# Finding the thickness of a film with (11-20) faces at which InN (wurtzite) reaches a target electron affinity

Calculations with r2SCAN0 in the unnamed code are used to find the thickness of a film with (11-20) faces at which the electron affinity of InN (wurtzite) equals 4.240 eV within 0.010 eV. Before these calculations, all structures had been relaxed with PBE. Runs are restricted to 5.4, 7.2, 9 and 10.7 Å, and the search is confined to these settings.

A first run at 7.2 Å yields 4.293 eV. That lies above the target. To find the direction, a second run is made at 10.7 Å, and it gives 4.471 eV. Since the last step went the wrong way, the next run is at 5.4 Å, on the opposite side. It gives 4.244 eV. This meets the target. The answer is 5.4 Å, with 4.244 eV, found in three runs.